Among 10 crystals that contain oxygen, we seek one whose density is 5.546 g/cm³, within 0.100 g/cm³. Calculations with SevenNet-l3i5 in SevenNet 0.13.0 check the candidates one at a time.

The table below gives the mean atomic mass of each candidate, which is known in advance.

| candidate | structure | mean atomic mass (u) |
|---|---|---|
| In2Pb3O5F2 | I4/mmm | 80.77 |
| TaReSb2O8 | I-4 | 61.56 |
| BaTi2PbO6 | P4/mmm | 53.63 |
| AlGaCu2O4 | P2/c | 35.97 |
| KScNb2O6 | P4/mmm | 36.59 |
| NaLaSn2O6 | I-42m | 49.53 |
| ZnIn2SiO6 | R-3 | 41.91 |
| Ba3In2O6 | I4/mmm | 67.06 |
| HgSnCO | R3m | 86.83 |
| KTi2BiO6 | Amm2 | 43.98 |

Among crystals that contain oxygen, a higher mean atomic mass mostly goes with a higher density, according to earlier results. The search uses this to pick the next candidate. The first candidate is Ba3In2O6. Its density comes out at 6.145 g/cm³. That is too high. So the next crystal should have a lower mean atomic mass. We pick TaReSb2O8, with 61.56 u. It gives 7.856 g/cm³. This goes the wrong way. TaReSb2O8 did not follow the trend, which shows that the mean atomic mass alone does not decide. We continue. To bring the value down, we need a lower mean atomic mass. AlGaCu2O4 has 35.97 u and gives 5.550 g/cm³. That matches the target of 5.546 g/cm³. The search ends here, after three runs.